Target: an elastic constant C12 of 103.92 GPa, within 3.00 GPa, among 9 crystals that contain tin. Each candidate is calculated in turn with PET-OMAD-S in UPET. Earlier calculations give the following values of volume per atom for the candidates.

```
candidate	volume per atom (Å³)
Sn3P4 (P6_3/m)	28.56
Sn2SbCl (P-6m2)	29.44
SiGe3Sn2N8 (R-3m)	10.70
LiZnPtSn (F-43m)	15.54
Sn2SeS3 (R-3m)	23.66
Sr3SnO (Pm-3m)	26.39
Si2Sn (P3m1)	24.43
YSn3 (Cu3Au type)	25.06
LiMgPdSn (F-43m)	16.58
```

Among crystals that contain tin, a larger volume per atom has mostly gone with a lower elastic constant C12 in earlier results. The choice is guided by this. LiMgPdSn is calculated first. Its elastic constant C12 comes out as 68.46 GPa. The value lies below the target. A smaller volume per atom is therefore sought, and SiGe3Sn2N8, at 10.70 Å³, gives 140.43 GPa. From a straight line through the two latest results, a volume per atom of about 13.68 Å³ is expected to meet the target. LiZnPtSn, with 15.54 Å³, is nearest among the remaining ones. Result: 103.21 GPa. This crystal is the one sought, and the search ends.